# Finding the strain along [1-100] under uniaxial stress that gives MgZnO2 (R-3m) a chosen density

The task is to find the strain along [1-100] under uniaxial stress at which the density of MgZnO2 (R-3m) reaches 5.345 g/cm³, within 0.005 g/cm³. We answer this with PBEsol calculations in VASP 6.6.1. In this workflow the setting can take the values -2, -1, 0, +1 and +2 % and nothing in between.

The search begins with a run at +1 %, which gives 5.270 g/cm³. The next run uses -1 %. It was chosen because the value so far is too low and because stretching a crystal usually lowers its density. The result is 5.319 g/cm³.

A straight line through the last two runs reaches the target at about -2.1 %. The nearest setting available is -2 %, which gives 5.343 g/cm³. With that, the target is reached within the tolerance and the workflow stops.